**Which of the tin-doped crystals that contain sulfur meets a substitution energy target**

The search covers 8 tin-doped crystals that contain sulfur. Sought: a substitution energy of 1.556 eV within 0.020 eV, calculated with PBE+D3(BJ) in GPAW, one candidate per run. Candidates and their distance to the site's neighbours from prior calculations:

| candidate | crystal structure | defect | mean distance to neighbours (Å) |
|---|---|---|---|
| Al4TeSeS2 | P3m1 | Sn-doped, cell of 32 atoms | 2.6052 |
| Ga3InS4 | P3m1 | Sn-doped, cell of 32 atoms | 2.6012 |
| GaInS2 | R3m | Sn-doped, cell of 28 atoms | 2.6906 |
| Ga4Se3S | P3m1 | Sn-doped, cell of 32 atoms | 2.6393 |
| InS | P6_3/mmc | Sn-doped, cell of 32 atoms | 2.6707 |
| GaS | P6_3/mmc | Sn-doped, +1% biaxial strain in the (0001) plane, cell of 32 atoms | 2.5883 |
| Ga4Te2SeS | P3m1 | Sn-doped, cell of 32 atoms | 2.7613 |
| Ga2SeS | P-6m2 | Sn-doped, cell of 32 atoms | 2.6337 |

The choice of candidate relies on earlier results for tin-doped crystals that contain sulfur, in which a larger distance to the site's neighbours mostly came with a lower substitution energy.

First candidate: Sn-doped Ga4Te2SeS, with a substitution energy of 1.062 eV. Being below the target, this result points to a crystal with a smaller distance to the site's neighbours. Sn-doped Ga4Se3S, whose distance to the site's neighbours is 2.6393 Å, gives 1.522 eV. Straight-line estimate: distance to the site's neighbours 2.6303 Å. Next: Sn-doped Ga2SeS, at 2.6337 Å. Result 1.569 eV. That matches the target within tolerance. The search ends with this crystal.